I searched for the biaxial strain in the (010) plane that gave SnSiO4 (C2) an effective hole mass of 1.94 mₑ within 0.01 mₑ, calculating each setting with PBEsol in GPAW. All structures had been relaxed with PBE first, and the calculations here were done on those. The set of settings open to calculation was -1.2, 0, +1.2 and +2.4 %, and nothing else.

My first run was at 0 %. It gave 1.96 mₑ.

This was too high. With only one result I could not tell which way to move, so the second run was at +1.2 %, giving 1.90 mₑ. No setting hit the target. The results for 0 % and +1.2 %, which are neighbours among the available settings, bracketed 1.94 mₑ, but neither was within the tolerance. The closest was 0 % at 1.96 mₑ, and a straight line between the two results reaches the target at about +0.4 %.